# Picking out one of the crystals that contain phosphorus by its bulk modulus

We're looking among 10 crystals that contain phosphorus for one with a bulk modulus of 54.86 GPa, give or take 5.00 GPa. Each candidate is calculated with PET-OMAD-S in UPET, one after the other. Earlier calculations give us the volume per atom for each candidate. They are collected here:

| candidate | structure | volume per atom (Å³) |
|---|---|---|
| Cd4P2Se | P-6m2 | 27.0 |
| Zn2P3C2N | Cc | 20.0 |
| In2PbP2 | Cmcm | 24.0 |
| Sc4Ga3PN8 | Pm | 12.3 |
| Al5GaInAs6P | Cm | 23.2 |
| AlBSbP | R3m | 19.2 |
| Ga2AsP | I-42d | 21.3 |
| Nb4AsP3 | Cm | 16.0 |
| Ga2InP3 | P3m1 | 21.9 |
| CuPN2 | I-42d | 9.4 |

We can lean on what is known for crystals that contain phosphorus. There, those with a larger volume per atom have mostly shown a lower bulk modulus, and this guides the choice.

1. For the first run we take AlBSbP and get 86.90 GPa.
2. Since that's too high, we look for a larger volume per atom. For Ga2InP3 the volume per atom is 21.9 Å³, and the result is 71.85 GPa.
3. Fitting a straight line through the last two results gives a volume per atom near 24.9 Å³. We pick In2PbP2, at 24.0 Å³, the nearest one left, and get 43.68 GPa.
4. If we draw a straight line through the last two points, the target sits at a volume per atom near 23.2 Å³. The closest remaining candidate is Al5GaInAs6P, at 23.2 Å³, which gives 66.64 GPa.

So where does that leave us? Going by the results so far and the rule we used to steer the search, the crystal we want should have a volume per atom somewhere between 23.2 Å³ and 24.0 Å³. None of the candidates we haven't tried yet falls in that window. The closest we got was In2PbP2, at 43.68 GPa, so after four runs this is where the search ends without a match.